This section looks for the pressure at which ZnPbTe2 (I4/mcm) has a lattice parameter a of 7.860 Å. A deviation of 0.010 Å is allowed. The calculations use PBEsol in GPAW. We were limited to runs at 0, 1, 2, 3 and 4 GPa.

The first calculation is at 4 GPa. The result is 7.668 Å.

So far the result is too low. Since pressure usually shortens the lattice parameters, the next setting should be 2 GPa. The run with 2 GPa gives 7.757 Å.

Following a straight line through the last two points, the target lies near -0.3 GPa. The next run is therefore at 0 GPa. It gives 7.865 Å.

The result matches 7.860 Å within the tolerance. So the search stops after three runs.